The goal is a crystal with a formation energy of −1.417 eV/atom, within 0.060 eV/atom, from a pool of 11 crystals that contain germanium. Calculations with MACE-MPA-0, run in MACE, check the candidates one by one.

From earlier calculations, the mean nearest-neighbour distance of each candidate is already known:

\begin{tabular}{lrr}
\hline
candidate & structure & mean nearest-neighbour distance (Å) \\
\hline
Mn2GaCo4Ge & R-3m & 2.47 \\
HfGeO4 & C2/m & 1.85 \\
Co2SiGe & P4/mmm & 2.41 \\
W3Si5Ge & Fmm2 & 2.60 \\
W2GeC & P6\_3/mmc & 2.27 \\
NiPdGe & Pmn2\_1 & 2.46 \\
ZrNiGe & half-Heusler & 2.55 \\
Ba2HgGeO5 & Pmm2 & 2.14 \\
GeO2 & I-4m2 & 1.77 \\
Mo2Si3Ge & Amm2 & 2.61 \\
In2CdGeO6 & P-6m2 & 2.01 \\
\hline
\end{tabular}

A pattern from earlier results for crystals that contain germanium helps here: those whose mean nearest-neighbour distance is larger mostly have a formation energy that is higher.

1. Calculated first, W2GeC yields a formation energy of 0.083 eV/atom.
2. The result lies above the target. We move to a crystal with a smaller mean nearest-neighbour distance, HfGeO4 (1.85 Å), and get −2.691 eV/atom.
3. If the last two results are joined by a straight line, the target falls at a mean nearest-neighbour distance of roughly 2.04 Å. Of the remaining crystals, In2CdGeO6 (2.01 Å) is nearest, and it yields −1.454 eV/atom.

The value lies within the tolerance, which makes this crystal the answer to the search.